### Workflow record: uniaxial stress of Sr3Ir2O7 (Ccce) controlled by strain along [100] under uniaxial stress

The question was which strain along [100] under uniaxial stress gave Sr3Ir2O7 (Ccce) a uniaxial stress of 2.0 GPa, within 0.2 GPa. It was answered with calculations using PBEsol in the unnamed code. Only the settings -2, -1, +1 and +2 % were available for the runs.

Starting at +1 %, the calculated value was 1.1 GPa. The run left the value too low. As more stretching needs more tensile stress, the setting was moved to +2 %, and the result was 2.1 GPa.

This was within the tolerance of the target, and the search ended after two runs. By interpolation, 2.0 GPa exactly would lie at about +1.90 %.